At which biaxial strain in the (110) plane does the maximum zone-centre phonon frequency without LO shift of GeSe2 (I-42d) reach 289.53 cm⁻¹, to within 0.50 cm⁻¹? Calculations with PBEsol in the unnamed plane-wave code can answer that. Here the choice is restricted: a run can be set up at -3, -1.5, 0, +1.5 and +3 %, but nowhere else.

Starting at +1.5 %, the calculation gives 287.83 cm⁻¹. The value is below the target. With a single point the direction is unclear, so the next run is at −1.5 %, giving 292.90 cm⁻¹. A straight line through the last two runs reaches the target at about +0.5 %. The nearest available setting is 0 %, which gives 289.33 cm⁻¹. This lands close enough to the target of 289.53 cm⁻¹, and the search stops there.